**A screen of crystals of three elements for a given formation energy**

Here we have 11 crystals of three elements. We want one whose formation energy is -0.590 eV/atom, give or take 0.100 eV/atom. The runs use r2SCAN in the unnamed plane-wave code, one candidate at a time.

Each candidate's mean atomic mass is known in advance. It is listed below.

| candidate | structure | mean atomic mass (u) |
|---|---|---|
| K6MnCl8 | Fm-3m | 38.2 |
| GaAuS2 | I-42d | 82.7 |
| Ni2Pd4Si3 | Amm2 | 69.7 |
| Nb4CN3 | Pm-3m | 53.2 |
| TiSiO4 | F-43m | 23.3 |
| Be3CuS4 | P-43m | 27.4 |
| LiNbCl3 | P6_3/mmc | 41.2 |
| Cs3AlF6 | Fm-3m | 54.0 |
| NiCu2Ag | I4/mmm | 73.4 |
| ZrWSi2 | P-6m2 | 82.8 |
| Sc2AlGa3 | R-3m | 54.3 |

The mean atomic mass helps us here. In earlier results for crystals of three elements, crystals with a higher mean atomic mass mostly also had a higher formation energy. We start with TiSiO4. The result is -3.092 eV/atom. Too low. We need a higher mean atomic mass, so we take Ni2Pd4Si3 (69.7 u). It gives -0.630 eV/atom. The result is close enough to -0.590 eV/atom, and the search stops here.